We look for a crystal among 11 crystals with the half-Heusler structure whose maximum zone-centre phonon frequency without LO shift is 152.16 cm⁻¹, within 3.00 cm⁻¹. The maximum zone-centre phonon frequency without LO shift is calculated with PET-OMat-S, using UPET, for one candidate after the other.

For each candidate we already have the mean nearest-neighbour distance from previous calculations:

```
candidate	mean nearest-neighbour distance (Å)
MnPtSb	2.6973
MnPtAs	2.6022
VFeBi	2.5709
ZrNiGe	2.5453
MnPtP	2.5348
YPtSb	2.8645
CoNiSi	2.3206
TaIrGe	2.6085
HfAlAu	2.7201
TaIrSn	2.6972
YPdBi	2.9161
```

Earlier results for crystals with the half-Heusler structure show that those with a larger mean nearest-neighbour distance mostly have a lower maximum zone-centre phonon frequency without LO shift. We use this to guide the choice of the next candidate.

We begin with TaIrGe. Its maximum zone-centre phonon frequency without LO shift comes out as 192.30 cm⁻¹. Too high. The next choice is HfAlAu, with a larger mean nearest-neighbour distance of 2.7201 Å, and it yields 245.83 cm⁻¹. For HfAlAu, the value moved away from the target, contrary to the rule of thumb. This shows that the mean nearest-neighbour distance does not decide everything, and we continue. Since the result is above the target, we look for a larger mean nearest-neighbour distance. YPdBi, at 2.9161 Å, gives 150.91 cm⁻¹. Since this is close enough to 152.16 cm⁻¹, we have found the crystal and stop here after three runs.